We seek, among 9 crystals that contain iron, a crystal whose net spin moment per atom is 1.411 μB, to within 0.040 μB. Candidates are calculated one after another with RPBE in GPAW. The crystal structures had been relaxed beforehand with a different method, PBEsol. The table below lists the density of states near the Fermi level of each candidate, as known from earlier calculations.

| candidate | structure | DOS within 0.2 eV of the Fermi level (states/eV per atom) |
|---|---|---|
| MgFeCuMo | P4mm | 0.64 |
| Fe3Sn | Fm-3m | 0.83 |
| FeNi | R-3m | 0.86 |
| Fe2CoPd3 | Amm2 | 0.96 |
| CrFeTe2 | P-3m1 | 0.45 |
| AlFePtRh | Pmmm | 0.72 |
| Fe2Co3Ni3 | R-3m | 1.36 |
| FeGe | P6/mmm | 0.72 |
| LiFeAgTe2 | C2/m | 0.73 |

For crystals that contain iron, previous results link the two properties. A higher density of states near the Fermi level usually comes with a larger net spin moment per atom. This guides the choice.

The search starts with FeGe. The result is 0.656 μB. The result falls short of the target. We therefore turn to Fe2Co3Ni3, whose density of states near the Fermi level of 1.36 states/eV per atom is higher. Its value is 1.534 μB. The next candidate, Fe2CoPd3, has a lower density of states near the Fermi level of 0.96 states/eV per atom, since the last result was too high. It gives 1.429 μB. The tolerance is satisfied. The search ends with this crystal.